**Screening crystals of space group Pm for a set effective electron mass**

Using r2SCAN in the unnamed plane-wave code, we calculate the effective electron mass of 11 crystals of space group Pm, one at a time, until we find one at 0.31 mₑ within 0.02 mₑ.

From earlier calculations, we already know the band gap of each candidate. The table below lists these values.

```
candidate     band gap (eV)
HfSiSn2O8              2.70
Al2Cu2S3O              1.07
ZrTi3O8                3.38
Cu4Bi3SbS8             0.75
Ge2SnN4                1.53
Ga7InAs8               0.73
AlGa2As2P              1.67
Al2Ga3In2BP8           1.04
HfSiGe2O8              2.52
Zr2HfSiO8              3.38
Mg4TeS3                2.67
```

For crystals of space group Pm, earlier results point to a simple trend: the band gap and the effective electron mass tend to rise together, so a larger band gap mostly means a larger effective electron mass. That trend guides our choice. First up is ZrTi3O8. Its effective electron mass is 1.69 mₑ. The value lies above the target, so we turn to Ga7InAs8, whose band gap of 0.73 eV is smaller. It comes out at 0.05 mₑ. Drawing a straight line through the last two results, we expect the target near a band gap of 1.15 eV. The closest remaining candidate is Al2Cu2S3O, at 1.07 eV, which gives 0.31 mₑ. This is the crystal that meets the target, found after three runs.